Objective: identify which of 16 crystals of space group P4/mmm has a transverse speed of sound of 5.7 km/s, within 0.1 km/s. The transverse speed of sound is calculated for one candidate at a time with PET-OMat-S in UPET.

For each candidate, the volume per atom from earlier calculations is as follows.

```
candidate,volume per atom (Å³)
Sr2TiNbO6,13.02
TiAl5Co,15.38
CoIrSi4,14.22
Al4CoPtRu2,13.35
LaCoNiGe2,17.42
TaNbRu6,14.81
Hg4Te2SeS,26.37
NbMo2,16.54
Al4Ni3Rh,12.46
ScTiN2,10.53
Ta2AlCu,15.88
Ta3NbC4,11.28
InAu2Pd,17.98
Nb5Cr4W,15.42
NaSrInHg,30.12
GaSnTe2,29.69
```

Among crystals of space group P4/mmm, a larger volume per atom has mostly gone with a lower transverse speed of sound in earlier results. The next candidate is chosen on this basis.

Starting with Ta2AlCu, the calculation yields a transverse speed of sound of 2.3 km/s. To raise the result, Ta3NbC4 is chosen, whose volume per atom is smaller (11.28 Å³). Its value is 3.7 km/s. Below target. Selecting a smaller volume per atom: ScTiN2, volume per atom 10.53 Å³, result 5.8 km/s. This crystal is the one sought, and the search ends.